# Young's modulus as a selection criterion for crystals with the rock-salt structure

From a set of 11 crystals with the rock-salt structure, a crystal with a Young's modulus of 237.62 GPa is sought, with a tolerance of 10.00 GPa. The Young's modulus is computed for one candidate at a time using rev-vdW-DF2 in CP2K.

The following table gives the mean nearest-neighbour distance of each candidate, taken from previous calculations.

```
candidate  mean nearest-neighbour distance (Å)
BaTe                                    3.5185
InN                                     2.3594
CaO                                     2.4102
NbN                                     2.2124
ZrN                                     2.2982
NaF                                     2.3235
CdS                                     2.7540
KF                                      2.6707
YSb                                     3.0994
CaTe                                    3.1792
RbF                                     2.8341
```

The selection of candidates is guided by earlier results for crystals with the rock-salt structure, in which a larger mean nearest-neighbour distance mostly goes with a lower Young's modulus.

The search begins with YSb. Its Young's modulus is calculated to be 95.73 GPa.

The value lies below the target. The search therefore moves to KF, whose mean nearest-neighbour distance of 2.6707 Å is smaller, and obtains 47.40 GPa.

Against the expected trend, KF lies further from the target than before. The mean nearest-neighbour distance evidently does not determine the result alone, and the search proceeds. As the result is too low, a candidate with a smaller mean nearest-neighbour distance is taken next. For NbN (2.2124 Å), the calculation gives 335.55 GPa.

A linear estimate from the two most recent results puts the target near a mean nearest-neighbour distance of 2.3682 Å. The nearest remaining candidate is InN (2.3594 Å), which yields 241.30 GPa.

InN meets the target with 241.30 GPa, after four runs.